Question: which of 16 films with (100) faces that contain oxygen has an electron affinity of 1.0 eV, within 0.2 eV? The electron affinity is calculated with HSE06@PBE in GPAW, one candidate at a time. Geometries were not relaxed here. They were taken from a relaxation with LDA. Earlier calculations give the band gap of each candidate:

| candidate | crystal structure | film | band gap (eV) |
|---|---|---|---|
| HfSnO4(100) | Cmmm | 13.4 Å | 3.25 |
| Ga2O3(100) | – | 12 Å, Ga at the surface | 4.19 |
| Li3AlGa2O6(100) | C2/m | 12.9 Å | 3.90 |
| ZrSi3O8(100) | Cmmm | 8.9 Å | 4.00 |
| ZrHfO4(100) | Pmmn | 7.1 Å | 5.40 |
| Li2HfO3(100) | C2/m | 9.3 Å | 6.13 |
| SnSiO4(100) | P-42_1m | 4.4 Å | 4.61 |
| YBiTeO2(100) | I4mm | 7.8 Å | 1.95 |
| Ga3InO6(100) | – | 12 Å, In at the surface | 3.87 |
| AlGa3O6(100) | – | 12 Å, Al at the surface | 4.56 |
| SiO2(100) | P4_12_12 | 7.4 Å | 7.52 |
| Mg2ZnO3(100) | P2_1/m | 5.1 Å | 2.63 |
| GeO2(100) | rutile | 8.8 Å | 4.15 |
| SnO2(100) | I4_1/amd | 8.0 Å | 3.30 |
| ZrO2(100) | Pca2_1 | 10.4 Å | 5.46 |
| TaAlO4(100) | I-4m2 | 7.6 Å | 5.05 |

For films with (100) faces that contain oxygen, earlier results indicate that the electron affinity is mostly smaller where the band gap is larger. The search uses this to decide which candidate to try.

First candidate: Li3AlGa2O6(100), with 2.6 eV. Too high, so the search moves to a larger band gap. ZrHfO4(100) has 5.40 eV and gives 1.5 eV. By a straight line through the two latest results, the target lies near a band gap of 6.08 eV. Li2HfO3(100) is closest among the rest, at 6.13 eV, and gives 1.1 eV. This is the one that was looked for, with the target of 1.0 eV met.